PBEsol calculations in CP2K are run one candidate at a time to find which of 10 films that contain tellurium has an electron affinity of 4.11 eV, within 0.05 eV.

From earlier calculations, the band gap is known for every candidate:

```json
[
  {"candidate": "Ge4SnTe2S3(11-20)", "crystal structure": "R3m", "film": "4.0 Å", "band gap (eV)": 1.11},
  {"candidate": "Sn2Sb2Te5(010)", "crystal structure": "Cm", "film": "12.4 Å", "band gap (eV)": 0.40},
  {"candidate": "Pb5TeSe2S2(100)", "crystal structure": "I4mm", "film": "6.5 Å", "band gap (eV)": 0.31},
  {"candidate": "Pb4TeSe2S(100)", "crystal structure": "C2/m", "film": "21.3 Å", "band gap (eV)": 0.57},
  {"candidate": "CdHg2Te3(010)", "crystal structure": "Imm2", "film": "20.7 Å", "band gap (eV)": 0.31},
  {"candidate": "InTlTe2(100)", "crystal structure": "I4/mcm", "film": "12.6 Å", "band gap (eV)": 0.66},
  {"candidate": "ZnTe(11-20)", "crystal structure": "wurtzite", "film": "8.6 Å", "band gap (eV)": 2.08},
  {"candidate": "Bi2TeO2(101)", "crystal structure": "–", "film": "8 Å, Bi at the surface", "band gap (eV)": 0.82},
  {"candidate": "GeSnTeSe(11-20)", "crystal structure": "R3m", "film": "6.3 Å", "band gap (eV)": 0.34},
  {"candidate": "NaGaTe2(101)", "crystal structure": "I4/mcm", "film": "10.4 Å", "band gap (eV)": 0.85}
]
```

For films that contain tellurium, earlier results indicate that the electron affinity is mostly smaller where the band gap is larger, which informs the choice of candidate.

For the first candidate, Sn2Sb2Te5(010), the result is 4.01 eV.

Pb5TeSe2S2(100) follows, as its band gap of 0.31 eV is smaller and the last result was too low. The result is 4.09 eV.

This is within the tolerance of the target, so this crystal is the one sought.